At which share of Pb replaced by Sn does LaPb3 (Cu3Au type) reach a maximum zone-centre vibration frequency of 117.31 cm⁻¹, within 2.00 cm⁻¹? PET-OMAD-S calculations in UPET 0.3.1 answer this. Runs can be made at 0, 33.3, 66.7 and 100 % only.

The run at 66.7 % comes out at 129.95 cm⁻¹. Too high, but which way to go is not yet known. At 33.3 %: 116.36 cm⁻¹. The result is close enough to 117.31 cm⁻¹, so the search is complete after two runs. An interpolation between the runs gives about 35.6 % for exactly 117.31 cm⁻¹.